Strain along [001] under uniaxial stress as a control on the transverse strain of Ta2Ni (antifluorite)

This exercise finds the strain along [001] under uniaxial stress giving Ta2Ni (antifluorite) a transverse strain of −0.31 %, within 0.06 %. All runs are PBEsol calculations in GPAW. The choice of settings is limited to -1.6, -0.8, +0.8 and +1.6 %.

At −1.6 %, the first calculation yields 0.59 %.

It is known that a crystal that is stretched in one direction usually shrinks across it. The value so far is too high, so the next run uses +0.8 %, with a result of −0.29 %. The run at +0.8 % gives −0.29 % and meets the target. In total the search needed two runs.